We sought to identify which of 10 films with (110) faces that contain tellurium has an electron affinity of 4.285 eV, to within 0.040 eV, by calculating the electron affinity of one candidate at a time with PBE in VASP 6.6.1.

The band gap of each candidate, as obtained in earlier calculations, appears in the table below.

```
candidate	crystal structure	film	band gap (eV)
ZnTe(110)	zinc blende	6.6 Å	1.7
PbTe(110)	rock salt	13.9 Å	0.9
HfGeTe4(110)	Cmc2_1	7.7 Å	0.5
GaCuTe2(110)	I-42d	8.6 Å	0.9
MgPb2Te2Se(110)	I4mm	9.4 Å	0.7
Na2Te(110)	antifluorite	7.8 Å	1.8
Si7Te2S12(110)	–	14 Å, Te at the surface	1.7
CdTe(110)	zinc blende	4.7 Å	1.9
HfReTe2S2(110)	Imm2	10.5 Å	0.2
HgTe(110)	zinc blende	11.7 Å	0.3
```

The selection relied on a trend seen in earlier results for films with (110) faces that contain tellurium, in which a larger band gap usually accompanies a smaller electron affinity.

We began with GaCuTe2(110), for which the electron affinity was calculated to be 3.862 eV. Since the value was too low, HfGeTe4(110) was calculated next, its band gap of 0.5 eV being smaller. The result was 4.288 eV. As the value lies within the tolerance, this is the crystal sought, found after two runs.